**Choosing the biaxial strain in the (10-10) plane at which Al5GaN6 (P31m) attains a required minimum direct gap**

At which biaxial strain in the (10-10) plane does the minimum direct gap of Al5GaN6 (P31m) reach 3.22 eV, to within 0.03 eV? Calculations with PBEsol in VASP 6.6.1 are used to find out. Only the settings 0, +1, +2 and +3 % are available for calculation.

A first calculation at +2 % yields 3.43 eV. The value is too high. A single run cannot tell us in which direction to move, so we try +1 % next, which gives 3.63 eV. A straight line through the last two runs reaches the target at about +3.1 %. The nearest available setting is +3 %, which gives 3.22 eV. The value lies inside the tolerance, so the search finishes with three runs.